To find the pressure at which the mean nearest-neighbour distance of Ga2TeSe (R3m) comes to 2.475 Å, give or take 0.004 Å, I did a series of PBE+D3(BJ) runs in GPAW. Runs are possible at 0, 2, 4 and 8 GPa and at no other settings.

First run: 0 GPa, result 2.517 Å. The result so far is too high. Since pressure usually brings the atoms closer together, I moved to 4 GPa, which gives 2.473 Å. This lies within the tolerance, which ends the search after two runs. If I interpolate between runs, the setting for exactly 2.475 Å is about 3.82 GPa.